At what biaxial strain in the (0001) plane does the minimum direct gap of GaInCu2O4 (P-3m1) come to 1.128 eV, within 0.004 eV? This is answered by calculations with RPBE, carried out in SIESTA. The calculations use structures that had first been relaxed with PBEsol. Within this data set, results can only be looked up at -2.4, -1.2, 0, +1.2 and +2.4 %.

The search starts at 0 %, where the result is 1.095 eV. This is too low. With one run it is not yet clear which way to go, so a second run is made at +2.4 %. It gives 1.015 eV. A linear estimate from the last two runs gives about -1.0 %. The next run is therefore at -1.2 %, the nearest available setting, and the result is 1.119 eV.

The last step went the right way but not far enough, so the next run is at -2.4 %, further on. It gives 1.130 eV. Since this falls within the tolerance, the search is complete. If one interpolates between the runs, a value of exactly 1.128 eV corresponds to about -2.18 %.